Among 12 crystals of space group P4/mmm, a crystal with a volume per atom of 12.673 Å³, to within 0.700 Å³, was sought. Candidates were calculated one after another with AM05, using SIESTA 5.4.2. The mean atomic mass of each candidate was already known and is listed in the following table.

```
candidate,mean atomic mass (u)
Ba2ZrSnO6,58.1
Mg3ZnSe4,56.8
MgZnO2,30.4
BaSrZr2O6,50.3
TaW,182.4
CaTi2PbO6,43.9
Ba2TaAlO6,57.9
SrGaNO2,40.7
CaSnPb2,143.3
Y2PS,60.2
CsLiBr2,74.9
LiInS,51.3
```

In earlier results for crystals of space group P4/mmm, crystals whose mean atomic mass was higher mostly also had a larger volume per atom. Candidates were chosen with this in mind.

The first candidate was TaW, whose volume per atom came out as 16.919 Å³.

To lower the result, a candidate with a lower mean atomic mass was selected, namely CaSnPb2 (143.3 u). It gave 28.550 Å³.

The result for CaSnPb2 moved away from the target, contrary to the rule of thumb, which showed that the mean atomic mass was not the only factor. Being too high, the result led to the choice of Ba2TaAlO6, a crystal with a lower mean atomic mass of 57.9 u, which yielded 12.786 Å³.

This crystal matched the target of 12.673 Å³, and the search ended after three runs.